### Search for a target effective hole mass among crystals of space group Cmcm

Among 9 crystals of space group Cmcm, one with an effective hole mass of 0.92 mₑ within 0.05 mₑ is sought. Each candidate is calculated separately using r2SCAN in VASP.

For each candidate, the minimum direct gap is already known from earlier calculations and is shown in the table.

```
candidate  minimum direct gap (eV)
InI                          1.616
NaBBr4                       4.870
BiPSe4                       0.599
TlGeI3                       2.011
Y2HfO5                       4.895
CsYHgSe3                     1.841
BiPO4                        4.635
ThCuAgS3                     2.099
BiPS4                        1.707
```

For crystals of space group Cmcm, earlier results indicate that the effective hole mass is mostly larger when the minimum direct gap is larger. This rule guided the next choice. For the first candidate, InI, the result is 0.27 mₑ. The result is too low, so a crystal with a larger minimum direct gap is chosen next: ThCuAgS3, with 2.099 eV. It gives 0.94 mₑ. This is the crystal being searched for, and the search ends after two runs.